# Screening crystals that contain titanium by density

This entry searches 10 crystals that contain titanium for one with a density of 6.87 g/cm³, allowing 0.30 g/cm³. I calculate candidates in turn with MACE-MPA-0, using MACE. The mean atomic mass of each candidate is already known and is listed below.

| candidate | mean atomic mass (u) |
|---|---|
| K4TiO4 (P-1) | 29.8 |
| TiCdCo6C2 (P4/mmm) | 53.8 |
| Hf2Ti2C3N (R-3m) | 62.8 |
| BaTiSnPbO6 (F-43m) | 60.7 |
| Mg2TiSiO6 (Cm) | 22.1 |
| TiTaCN (P4/mmm) | 63.7 |
| TiAl2W3C2 (P-6m2) | 84.7 |
| Ti4Ta4CN7 (Amm2) | 64.1 |
| Hf3Ti2N5 (R-3m) | 70.1 |
| ZrHfTiN3 (Imm2) | 59.9 |

The choice is guided by earlier results for crystals that contain titanium. In these, crystals with a higher mean atomic mass mostly also have a higher density.

Starting with K4TiO4, the density is 2.52 g/cm³.

The value falls short, so I move to ZrHfTiN3, where the mean atomic mass is higher (59.9 u). It gives 8.83 g/cm³.

A linear estimate from the last two results gives a mean atomic mass of about 50.6 u. The closest remaining candidate is TiCdCo6C2 (53.8 u). Its result is 8.24 g/cm³.

Summary after three runs: the search found no crystal. With 6.87 g/cm³ as the target, the search rule and the results in hand place the wanted mean atomic mass between 29.8 u and 53.8 u, and no remaining candidate has a value there. The closest result was 8.24 g/cm³, for TiCdCo6C2.